### Pressure as a route to a target mean nearest-neighbour distance in Ba2NbSnO6 (P4/mmm)

This search looks for the pressure at which the mean nearest-neighbour distance of Ba2NbSnO6 (P4/mmm) equals 2.2159 Å, to within 0.0030 Å. All runs are done with SevenNet-l3i5 in SevenNet. Runs can only be done at 0, 5, 10 and 15 GPa.

At 0 GPa, the first value is 2.2578 Å.

The current result is too high, and pressure usually brings the atoms closer together. The search therefore continues with 10 GPa, which gives 2.2177 Å.

This result is close enough to the target, so no further run is needed.